I want to find the biaxial strain in the (100) plane at which Si2GeN4 (Pm) has a volume per atom of 11.601 Å³, within 0.020 Å³. For this I use GFN1-xTB in tblite. The runs I have available cover -1.5, -0.75, 0, +0.75 and +1.5 % and nothing in between.

At 0 % I obtain 11.816 Å³.

The current result is too high. I use the fact that stretching a crystal usually gives it more volume, so -1.5 % is the natural next step. It gives 11.615 Å³. That meets the target 11.601 Å³ within the tolerance, and I stop.